The aim is to find the strain along [0001] under uniaxial stress at which the minimum direct gap of Al3GaO6 (R-3) reaches 5.01 eV, within 0.03 eV. Calculations with PBEsol in ABINIT are used. The available settings are limited to -3, -1.5, 0, +1.5 and +3 %.

At 0 %, the first run yields 4.74 eV. This lies below the target. To find the direction, a second run is made at -1.5 %, which gives 4.91 eV. Fitting a straight line to the last two runs puts the target near -2.4 %. At -3 %, the nearest available setting, the result is 5.00 eV. With the target of 5.01 eV met within tolerance, no further run is needed. The search took three runs.